The question is which biaxial strain in the (0001) plane brings the minimum direct gap of AlBN2 (P3m1) to 4.68 eV, within 0.01 eV. It is answered with PBEsol in FLEUR MaX-R8.1. Structure relaxation was done with PBE prior to the calculations listed here. The data set covers -4.5, -3, -1.5 and 0 % and no other settings.

The first run, at 0 %, gives 4.71 eV.

At the end setting of the first run, the value was too high. So the search can only move one way. -1.5 % comes next, with a result of 4.68 eV. The result is within the tolerance, so no further run is needed.